This entry searches 9 crystals that contain cobalt for a maximum zone-centre phonon frequency without LO shift of 321 cm⁻¹, allowing a deviation of 2 cm⁻¹. Each candidate is calculated separately with EAM in LAMMPS. The following table gives the mean atomic mass of every candidate, which is available beforehand:

| candidate | structure | mean atomic mass (u) |
|---|---|---|
| CoNi2Cu2 | I4/mmm | 60.68 |
| Fe3Co3Ni5Pt | Pm | 69.41 |
| Al5CoNi4 | P4/m | 42.86 |
| CoNi3Pd4 | R3m | 82.59 |
| AlFeCo2 | P4/mmm | 50.17 |
| CoNi2Cu | P4mm | 59.97 |
| Co5Pd | P-3m1 | 66.85 |
| CoCu | Pmmn | 61.24 |
| Fe2CoPt | Pmmm | 91.43 |

Earlier results for crystals that contain cobalt show that those with a higher mean atomic mass mostly have a lower maximum zone-centre phonon frequency without LO shift. This guides the choice of candidates.

1. The search begins with Fe3Co3Ni5Pt. Its maximum zone-centre phonon frequency without LO shift is calculated to be 305 cm⁻¹.
2. Being too low, this result points to a crystal with a lower mean atomic mass. The choice falls on CoCu (61.24 u), which yields 301 cm⁻¹.
3. This runs counter to the guiding tendency: CoCu is further from the target than before. The mean atomic mass accounts for the result only in part, and the search continues. Since the value is too low, AlFeCo2 is calculated next, its mean atomic mass (50.17 u) being lower. The result is 320 cm⁻¹.

This value agrees with the target of 321 cm⁻¹ within the tolerance, so this crystal is the one sought.